# Search over share of S replaced by Te for a given lattice parameter a of GaCuS2 (I-42d)

For GaCuS2 (I-42d), we look for the share of S replaced by Te at which the lattice parameter a equals 5.693 Å within a tolerance of 0.040 Å. The answer is found by running PET-MAD-S 1.6 calculations in UPET at several settings. The settings available for runs are 0, 25, 50, 75 and 100 %, and each run uses exactly one of them.

A first calculation at 0 % returns 5.326 Å. The search began at one end of the settings, where the result turned out too low. Only one direction was left open after that, and the following run, at 50 %, gave 5.681 Å. With this the search was complete, since the result is within the tolerance.